## Biaxial strain in the (111) plane and the volume per atom of ZnO (zinc blende)

This section determines the biaxial strain in the (111) plane at which the volume per atom of ZnO (zinc blende) reaches 12.090 Å³, within 0.010 Å³. The question is answered by calculations with PBE in ABINIT 10.8.3. For this purpose, computations are limited to the values -1.5, -1, -0.5 and 0 %.

An initial calculation at 0 % yields 12.267 Å³. The result so far is too high. The relation that stretching a crystal usually gives it more volume determines the side on which the search continues, and the calculation at −1 % yields 12.120 Å³. The last run approached the target but did not reach it. Continuing in the same direction, a calculation at −1.5 % returns 12.046 Å³. Although the results for the adjacent settings −1.5 % and −1 % enclose the target of 12.090 Å³, both lie outside the tolerance. Of the two, −1 % gives the closer value, 12.120 Å³. On a linear interpolation the target would be reached at about −1.20 %.